# Reaching a wanted electronic permittivity in Al2AsP (R3m): a scan of the biaxial strain in the (0001) plane

For Al2AsP (R3m), the biaxial strain in the (0001) plane is varied until the electronic permittivity reaches 8.880 within 0.010, with each run calculated by PBE in VASP 6.6.1. At settings other than -2.4, -1.2, 0, +1.2 and +2.4 %, no runs could be done.

The search begins at 0 %, and the result there is 8.792. This is too low, and one run does not show which way to go, so a second run is made at −2.4 %. It gives 8.719. A linear estimate from the last two runs puts the target at about +2.9 %, so the next run is at +2.4 %, the nearest setting available. It gives 8.988. Since the results at 0 % and +2.4 % are on opposite sides of the target, +1.2 % is tried next and gives 8.874. This is within the tolerance, so the search ended after four runs.

For reference, the runs above are listed in the table below in the order they were performed.

```
strain (%)  electronic relative permittivity
0                                      8.792
−2.4                                   8.719
2.4                                    8.988
1.2                                    8.874
```